Dependence of the strain normal to the plane of CaPd5 (P6/mmm) on the biaxial strain in the (0001) plane

Calculations with SevenNet-0, performed in SevenNet, are used to find the biaxial strain in the (0001) plane at which CaPd5 (P6/mmm) has a strain normal to the plane of 0.57 %, allowing a deviation of 0.10 %. Calculations are available only at the settings -1.6, -0.8, +0.8 and +1.6 %.

Starting at -1.6 %, the calculation produces 1.16 %.

It is established that a crystal that is stretched in a plane usually gets thinner across it. Since the value so far is too high, the search moved to -0.8 %, where the calculation gave 0.60 %.

The result falls within the tolerance, which ends the search after two runs.